NaLaTi2O6 (I-42m): finding the biaxial strain in the (001) plane that gives a target in-plane stress

At which biaxial strain in the (001) plane does the in-plane stress of NaLaTi2O6 (I-42m) come to -4.606 GPa, within 0.800 GPa? We answered this with MS2 calculations in VASP 6.6.1. Only -2.4, -1.2, +1.2 and +2.4 % are available as settings for the runs.

The first run, at +2.4 %, gives 7.582 GPa. It is known that more stretching needs more tensile stress. The result so far was too high, so the next setting was +1.2 %. This gave 3.991 GPa. A straight line through the last two runs reaches the target at about -1.7 %. The nearest available setting is -1.2 %, which gives -4.226 GPa. This meets the target within the tolerance. The search required three runs.